The biaxial strain in the (0001) plane that brings the volume per atom of AlGaIn2O6 (P-6m2) to 11.500 Å³ ± 0.020 Å³ is sought, using MACE-MPA-0 in MACE. Calculations can be set up at -1, 0, +1 and +2 % and at no other settings.

The first run, at 0 %, gives 11.628 Å³. The current value is too high, and stretching a crystal usually gives it more volume. The search therefore moves to -1 %. The result there is 11.494 Å³. With this result inside the tolerance, the search ends. It took two runs. Exactly 11.500 Å³ corresponds to roughly -0.96 %, by interpolation between the runs.